### Searching crystals that contain nickel for one with a wanted formation energy

I looked for a crystal with a formation energy of −0.2983 eV/atom, within 0.0200 eV/atom, among 11 crystals that contain nickel, working through them one at a time with PBE in GPAW 26.7.0.

Earlier calculations give the mean nearest-neighbour distance for every candidate, and I have collected these in the following table.

| candidate | mean nearest-neighbour distance (Å) |
|---|---|
| NiAu (WC type) | 2.721 |
| VNiSi (half-Heusler) | 2.377 |
| Co2NiAg (P4mm) | 2.495 |
| Ni2Cu3AgSn2 (Amm2) | 2.644 |
| NiSb (rock salt) | 2.628 |
| Mn6NiIr (P-6m2) | 2.438 |
| TiNiMo2Ge8 (Pm) | 2.571 |
| Co3NiSi4 (R3) | 2.332 |
| Co2Ni2PtSi3 (Pm) | 2.331 |
| LiTiNiCu (P4mm) | 2.545 |
| Ni2Cu3PtIr3 (P31m) | 2.602 |

For crystals that contain nickel, earlier results show the mean nearest-neighbour distance and formation energy mostly rise together: where the mean nearest-neighbour distance is larger, the formation energy is mostly higher as well. That guided the choice.

I started with TiNiMo2Ge8, whose formation energy came out at −0.1531 eV/atom. That is too high, so next I took a crystal with a smaller mean nearest-neighbour distance: Co2NiAg, whose mean nearest-neighbour distance is 2.495 Å. It gave 0.1948 eV/atom. The result for Co2NiAg moved away from the target, against the rule of thumb, so the mean nearest-neighbour distance is clearly not all that counts. I carried on with the search from there. Since the result was above the target, I moved to Co2Ni2PtSi3, with a smaller mean nearest-neighbour distance of 2.331 Å, and got −0.2917 eV/atom. That makes this crystal the one being looked for, and the search stops here.